Searching crystals that contain tin for a wanted mean nearest-neighbour distance

Suppose we want a crystal with a mean nearest-neighbour distance of 2.1656 Å, give or take 0.0500 Å, among 12 crystals that contain tin. We calculate the mean nearest-neighbour distance of the candidates one by one with PET-OMAD-S, using UPET 0.3.1.

For each candidate we already know the mean atomic mass, as the following table shows.

```
candidate    structure  mean atomic mass (u)
LaSn2             Cmmm                   125
Cd2SnPbS4         Cmmm                    85
Ge5SnC6             Cm                    46
ZrTi2Zn2Sn2       Fmmm                    79
HfSnO4              Cc                    60
SiSn              Amm2                    73
SnC             P6_3mc                    65
SiSn2C             R3m                    69
TiSnSe4           Imma                    80
Cs2CdSnCl6      P4/mmm                    71
GeSn3O8           Pmmm                    46
CsRbSnI6         F-43m                   122
```

To choose among the candidates, we relied on a trend seen in earlier results for crystals that contain tin: a higher mean atomic mass mostly goes with a larger mean nearest-neighbour distance. The calculation for ZrTi2Zn2Sn2, the first candidate, gives 2.7139 Å. The result is above the target. Following the rule of thumb, we turn to a lower mean atomic mass and try Ge5SnC6 (46 u), which gives 1.9834 Å. The last two results define a straight line, which meets the target at a mean atomic mass of about 54 u. Of the remaining candidates, HfSnO4 with 60 u is nearest to this, and it gives 1.9215 Å. With HfSnO4, the value went the wrong way, contrary to what the rule of thumb suggests. Evidently the mean atomic mass alone does not decide the outcome. We carry on. Since we are below the target, we look for a higher mean atomic mass. For SiSn it is 73 u, and the result is 2.5384 Å. If the result changes linearly with the mean atomic mass through the last two points, the target lies at about 65 u. We therefore take SnC, whose mean atomic mass of 65 u is the closest left, and get 2.1788 Å. This is the crystal we were looking for, so the search ends here after five runs.